This search determines the pressure that gives Al2SbP (R3m) a change in volume per atom of -7.349 % within 0.300 %. Each run is an r2SCAN calculation in the unnamed plane-wave code. Results can be obtained for 2, 4, 6 and 8 GPa, and for no setting in between or beyond.

The initial run is at 2 GPa. It gives -2.729 %. The first run used the setting at one end of the range. Its value was too high. Only settings on one side are left, so 4 GPa is next. It gives -5.121 %. Fitting a straight line to the last two results puts the target near 5.9 GPa. The run is made at 6 GPa, the nearest available setting, giving -7.248 %. This meets the target within the tolerance. The search ends after three runs.